Calculations with PBE+D3(BJ) in VASP are used to determine the biaxial strain in the (0001) plane at which Bi2Te3 (R-3m) has a mean nearest-neighbour distance of 3.109 Å, within 0.001 Å. Runs can be carried out at -0.5, 0, +0.5 and +1 %, and at no other settings.

At +1 %, the initial calculation yields 3.113 Å. Given that stretching a crystal usually moves its atoms apart, and that the present value is too high, the setting 0 % follows. Its result is 3.104 Å. A straight line through the last two runs reaches the target at about +0.56 %. The nearest available setting is +0.5 %, which gives 3.109 Å. Since the target of 3.109 Å is met within the tolerance, the search stops here.